Using UPET 0.3.1 with PET-OMat-S, we calculate the Debye temperature of one candidate at a time until one of the 10 crystals of space group C2/m comes within 10 K of 192 K. The table below lists the mean nearest-neighbour distance of each candidate, taken from earlier calculations.

```
candidate,mean nearest-neighbour distance (Å)
K2BiSbTe4,3.24
Ta4Co7Ni,2.51
Ta2NbC3,2.23
TaNb2C3,2.23
Sc5Al3N8,2.15
ScIn7N8,2.33
TaW2Mo2,2.74
K4NiPdAs4,2.79
ZrHf2CrC4,2.23
CrAl8Mo,2.66
```

Earlier results for crystals of space group C2/m show that those with a larger mean nearest-neighbour distance mostly have a lower Debye temperature. We use this to guide the choice.

For Ta4Co7Ni, our first candidate, the calculation gives 419 K. Since we are above the target, we move to a larger mean nearest-neighbour distance. The candidate is K4NiPdAs4 (2.79 Å), and it gives 188 K. This crystal is the one we were looking for, since its result lies within the tolerance of the target.